Finding the pressure that gives Al2O3 (R-3c) the wanted lattice parameter c

This page tracks a search: what pressure brings the lattice parameter c of Al2O3 (R-3c) to 12.9600 Å, to within 0.0050 Å? The calculations use rigid-ion Morse in LAMMPS. We pick the answer from 0, 1.5, 3 and 6 GPa, because those are the only settings we can run.

We start at 0 GPa and get 13.0120 Å. The current value is too high. Physics tells us that pressure usually shortens the lattice parameters. On that basis we pick 1.5 GPa next and get 12.9872 Å. The linear estimate from the last two runs points to about 3.1 GPa, so we run the nearest setting, 3 GPa, and get 12.9630 Å. The result falls within the tolerance, and we stop after three runs.

All runs from this page appear in the following table in the order in which they were made.

| pressure (GPa) | c (Å) |
|---|---|
| 0 | 13.0120 |
| 1.5 | 12.9872 |
| 3 | 12.9630 |